Which of 13 crystals that contain molybdenum has a Debye temperature of 883 K within 20 K? Candidates calculated in turn with HSE06 using the unnamed plane-wave code. Mean nearest-neighbour distance for each candidate, from earlier calculations:

| candidate | structure | mean nearest-neighbour distance (Å) |
|---|---|---|
| WMo3N4 | P-3m1 | 2.1419 |
| MoP | NiAs type | 2.4400 |
| NbVMo2 | F-43m | 2.7070 |
| NbMoSi | P-62m | 2.5505 |
| TaNb2Mo3 | P4/mmm | 2.7730 |
| VMo3 | Immm | 2.6747 |
| NbMo3 | Fm-3m | 2.7417 |
| NbWMo2 | F-43m | 2.7498 |
| TaMo7 | P4/mmm | 2.7245 |
| V2FeMo | Heusler | 2.5464 |
| MoC | NiAs type | 2.1876 |
| Ti3MoN4 | P-6m2 | 2.1234 |
| TiMo3N4 | P-3m1 | 2.1360 |

For crystals that contain molybdenum, earlier results give a trend: where the mean nearest-neighbour distance is larger, the Debye temperature is mostly lower. The choice of candidates follows this. Run 1, MoC: Debye temperature 773 K. This is too low, so the next candidate has a smaller mean nearest-neighbour distance: Ti3MoN4, with 2.1234 Å. It gives 870 K. That meets the target of 883 K, so this crystal is the one looked for. Stopped after two runs.